Which of these 12 crystals of four elements has a band gap of 2.99 eV, within 0.10 eV? We calculate the band gap one candidate at a time, using PBE in ABINIT 10.8.3. Earlier runs already give the formation energy for all candidates. See the table.

| candidate | formation energy (eV/atom) |
|---|---|
| Mg2TiSiO6 (R3) | -2.78 |
| ScAlInN3 (P3m1) | -0.84 |
| K2SnH6O6 (R-3) | -1.33 |
| MgZn5Cd2Se8 (P3m1) | -0.73 |
| Al3Ga2Sb3As2 (Cm) | -0.25 |
| Ga6SbAs2P3 (P3m1) | -0.30 |
| Li2TiWO6 (R3) | -2.47 |
| Zr4HgGeC2 (P-6m2) | -0.76 |
| Al3B2As3P2 (R3m) | -0.19 |
| Sc2SiGeO7 (Cm) | -2.82 |
| NbCrCN (R3m) | -0.51 |
| Ag6BrClO2 (P4/mmm) | -0.11 |

For crystals of four elements, earlier results show a trend: those with a higher formation energy mostly have a smaller band gap. The search uses this.

We start with ScAlInN3. Result: 1.69 eV.

The value falls short. A crystal with a lower formation energy should help. Li2TiWO6, at -2.47 eV/atom, gives 3.00 eV.

This is the crystal in question, and the search is done.